Question: at which shear strain between [0001] and [1-100] does the mean nearest-neighbour distance of Al4Ni3 (R-3m) reach 2.43 Å, within 0.01 Å? We answer this with PBEsol calculations in VASP. Runs can be done at 0, +2.25, +4.5 and +6.75 % and nowhere else. Any answer has to come from one of these settings.

The search begins at +6.75 %, with a result of 2.38 Å.

Run one sat at the edge of the available settings. The value it gave was too low. So the search can only move one way from here. Next up is +4.5 %, which gives 2.40 Å.

The direction was right, but the step was too small. The next run is at 0 %, and it gives 2.43 Å.

The result falls within the tolerance. The search is done, with three runs in total.